## Matching a wanted maximum atomic spin moment within a set of crystals that contain copper

Among 12 crystals that contain copper, one with a maximum atomic spin moment of 3.4 μB, within 0.1 μB, is sought. Calculations with PBE in FLEUR MaX-R8.1 are run one candidate at a time.

The table below shows the density of states near the Fermi level for each candidate. The values come from earlier calculations.

```
candidate          DOS within 0.2 eV of the Fermi level (states/eV per atom)
Co2Cu (I4/mmm)                                                          0.93
NiCu2Pt (Pmm2)                                                          1.01
TiFeCoCu (P4mm)                                                         0.73
Mn2NiCuSb2 (R3m)                                                        0.34
CoNiCu (P3m1)                                                           1.11
NiCu (P4/nmm)                                                           1.09
Ni3Cu (I4/mmm)                                                          1.26
CuRh (Pmma)                                                             1.25
NiCuIr (P3m1)                                                           1.17
Co2Cu (CdI2 type)                                                       0.70
CoCuAgIr (P3m1)                                                         0.92
MnCu5 (P2/m)                                                            0.47
```

We choose candidates using a trend in earlier results for crystals that contain copper. In these, the maximum atomic spin moment is mostly smaller when the density of states near the Fermi level is higher.

The search begins with CoNiCu. Its maximum atomic spin moment is 1.7 μB.

Too low. A crystal with a lower density of states near the Fermi level is next. Co2Cu (CdI2 type) has 0.70 states/eV per atom and gives 1.7 μB.

The result is below the target. The next choice is Mn2NiCuSb2, with a lower density of states near the Fermi level of 0.34 states/eV per atom. It gives 3.9 μB.

A linear estimate from the last two results gives a density of states near the Fermi level of about 0.42 states/eV per atom. The closest remaining candidate is MnCu5, at 0.47 states/eV per atom. It gives 3.4 μB.

This is the crystal we were looking for. No more candidates are needed.